At which pressure does the lattice parameter a of KNaTa2O6 (Amm2) come to 7.874 Å, to within 0.006 Å? This is answered here by PBEsol calculations using VASP. Runs are limited to the following settings: 0, 2.5, 5, 7.5 and 10 GPa.

The search is begun at 2.5 GPa, where 7.906 Å is found. Because pressure usually shortens the lattice parameters, a value that is too high indicates on which side the search should continue. Accordingly, 7.5 GPa is tried next, and 7.848 Å is obtained. A straight line through the last two runs reaches the target at about 5.3 GPa. The nearest available setting, 5 GPa, gives 7.876 Å. The result agrees with the target, 7.874 Å, to within the tolerance. The search is therefore stopped.

All runs are summarised in the following table, in chronological order.

```
pressure (GPa),a (Å)
2.5,7.906
7.5,7.848
5,7.876
```